# Screening crystals of space group C2/m by longitudinal speed of sound

Calculations with MACE-MPA-0 in MACE, made for one candidate at a time, are to find which of 12 crystals of space group C2/m has a longitudinal speed of sound of 5.04 km/s, within 0.10 km/s. The table below lists the mean nearest-neighbour distance of each candidate, taken from calculations made earlier.

| candidate | mean nearest-neighbour distance (Å) |
|---|---|
| Mg5ZnSe6 | 2.730 |
| LaNbPb2O6 | 2.165 |
| Ge5Se3S2 | 2.756 |
| ZrTaCo4Si4 | 2.331 |
| GeSn3O8 | 1.986 |
| CsNdNi4As4 | 2.529 |
| La4AlCuO8 | 2.100 |
| GaIn2Cu3O6 | 1.928 |
| VInCd2O6 | 1.996 |
| CdPb3Se4 | 2.978 |
| Zr2HfVS8 | 2.477 |
| Hf5TiN6 | 2.240 |

The choice of candidates rests on earlier results for crystals of space group C2/m: in these, a larger mean nearest-neighbour distance usually comes with a lower longitudinal speed of sound.

1. For GaIn2Cu3O6, the first candidate, the calculated longitudinal speed of sound is 5.40 km/s.
2. The value exceeds the target, so the search moves to a larger mean nearest-neighbour distance, taking VInCd2O6 (1.996 Å). Its result is 6.08 km/s.
3. Contrary to the rule of thumb, the result for VInCd2O6 moved away from the target. The mean nearest-neighbour distance does not settle the matter, so further candidates follow. To bring the value down, a crystal with a larger mean nearest-neighbour distance is needed. ZrTaCo4Si4, with 2.331 Å, gives 6.72 km/s.
4. The rule of thumb fails for ZrTaCo4Si4, whose result lies further from the target. Other things besides the mean nearest-neighbour distance matter, and the search continues. To bring the value down, a crystal with a larger mean nearest-neighbour distance is needed. Ge5Se3S2, with 2.756 Å, gives 4.59 km/s.
5. A straight line through the last two results puts the target at a mean nearest-neighbour distance of about 2.666 Å. Among the crystals left, Mg5ZnSe6 comes nearest, with 2.730 Å, and it gives 5.08 km/s.

This crystal meets the target, and the search ends after five runs.